Picking one of the crystals that contain oxygen to match a band gap

Which of these 12 crystals that contain oxygen reaches a band gap of 2.5 eV, to within 0.1 eV? Candidates were calculated one by one, PBEsol in VASP. Known formation energies from earlier calculations, per candidate:

```
candidate,structure,formation energy (eV/atom)
Hf3GeO8,P2/m,-3.1325
ZrWO4,P4/mmm,-2.4980
TaNbO5,P-1,-2.8360
Ca2ScAsO6,I4/m,-2.7426
HfSi2SnO8,Cm,-2.6188
Na2Li2TeO,R-3m,-0.9061
YTaSiGeO8,I-4,-2.7837
Ag3AsO4,P-43n,-0.6229
ZrMoO6,Pmm2,-1.9352
ReMoO6,Pmm2,-1.8257
AlAuO3,C2/c,-1.4250
ZnPdO2,R-3m,-0.8084
```

In crystals that contain oxygen, the formation energy and band gap have mostly moved in opposite directions in earlier results: a higher formation energy, a smaller band gap. That is used to pick the next candidate.

1. First candidate: ZnPdO2, with a band gap of 0.0 eV.
2. The result is too low. ZrWO4, whose formation energy is −2.4980 eV/atom and so lower, gives 0.0 eV.
3. Too low, so next a crystal with a lower formation energy: Hf3GeO8 (−3.1325 eV/atom), which gives 2.5 eV.

This crystal meets the target within the tolerance. Total: three runs.